We now ask at which uniaxial strain along z the energy above the undeformed crystal of BaAg2GeS4 (I-42m) reaches 3.0 meV/atom, to within 0.1 meV/atom, and we answer this with calculations using PBEsol in the unnamed code. The only settings at which we can run the calculation are +0.75, +1.5, +2.25 and +3 %.

Our first run is made at +1.5 % and returns 0.8 meV/atom. So far the result is too low. Physics tells us that the energy rises as the crystal is deformed further, and following that hint we move to +2.25 %, where the value comes out at 1.7 meV/atom. The direction was right and the step too short, so we continue to +3 % and find 3.0 meV/atom. This meets the target of 3.0 meV/atom within the tolerance, which brings the search to an end.